## Choice of share of P replaced by N for a target volume per atom of In2AsP (R3m)

Target: a volume per atom of 21.132 Å³ for In2AsP (R3m), within 0.300 Å³. The share of P replaced by N is varied, and each run is calculated with PET-OMAD-S in UPET. Results can be obtained for 0, 25, 50, 75 and 100 %, but not for intermediate or other settings.

We start at 50 % and obtain 23.998 Å³. The result exceeds the target, but one run cannot show the direction. A second run, at 0 %, yields 26.790 Å³. The wrong direction was taken. On the other side, 75 % gives 22.684 Å³. Continuing in the same direction, a run at 100 % gives 21.335 Å³. This lies within the tolerance, and the search is complete.